At which pressure does the lattice parameter a of HfTe2 (CdI2 type) reach 3.9256 Å, within 0.0020 Å? Calculations with r2SCAN+D3(BJ) in VASP 6.6.1 should answer this. Calculations can be done at 0, 0.5, 1 and 1.5 GPa and at no other setting.

The first run, at 1 GPa, gives 3.9379 Å.

We are too high at the moment. Since pressure usually shortens the lattice parameters, 1.5 GPa is the sensible next step. It comes out at 3.9249 Å.

So the setting is 1.5 GPa, giving 3.9249 Å against a target of 3.9256 Å. In total the search took two runs.

If exactly 3.9256 Å is wanted, interpolation between runs points to about 1.473 GPa.